Calculations with PBEsol in the unnamed code are carried out on 11 crystals that contain carbon, one at a time, to find one with an elastic constant C44 of 143 GPa, within 6 GPa. The formation energy of each candidate is known from earlier calculations and is listed below.

| candidate | structure | formation energy (eV/atom) |
|---|---|---|
| TiNb2GeC4 | P3m1 | 0.143 |
| Hf2VCN2 | P3m1 | -1.370 |
| In2Ni6C | Fm-3m | -0.160 |
| Si2C | Fd-3m | 0.591 |
| HfNbC2 | P4/mmm | -0.822 |
| Ti3AlC2 | P6_3/mmc | -0.847 |
| TaWMoC2 | R3m | -0.166 |
| Sn5C3 | P-43m | 0.949 |
| SiC | I-4m2 | 0.386 |
| Ge3Sn2C | P3m1 | 0.414 |
| NbAlWC | P-6m2 | -0.328 |

Earlier results for crystals that contain carbon show that those with a higher formation energy mostly have a lower elastic constant C44. This relation is used to guide the choice of candidates. The first calculation is carried out for In2Ni6C and yields an elastic constant C44 of 69 GPa. The value lies below the target. The search therefore moves to Ti3AlC2, whose formation energy of -0.847 eV/atom is lower, and obtains 128 GPa. Being below the target, this result points to a crystal with a lower formation energy. Hf2VCN2, whose formation energy is -1.370 eV/atom, gives 203 GPa. No candidate remains to be evaluated within the expected interval. The results obtained and the selection rule place the formation energy of the wanted crystal between -1.370 eV/atom and -0.847 eV/atom, and no untried candidate lies there. The nearest value found was 128 GPa, for Ti3AlC2.